Calculations with PET-OMAD-S in UPET 0.3.1 were used to find the share of Sb replaced by As giving BaMg2Sb2 (P-3m1) an entropy at 298 K of 35.1 J/(K·mol of atoms), within 0.2 J/(K·mol of atoms). Runs were possible only at the following settings: 0, 25, 50, 75 and 100 %.

The run at 50 % came first and gave 37.5 J/(K·mol of atoms). Too high so far. One run alone could not show the direction, and a second was made at 75 %, with 36.4 J/(K·mol of atoms). The direction was right but the step too short. The next run, at 100 %, gave 35.1 J/(K·mol of atoms). The value lay within the tolerance, which ended the search.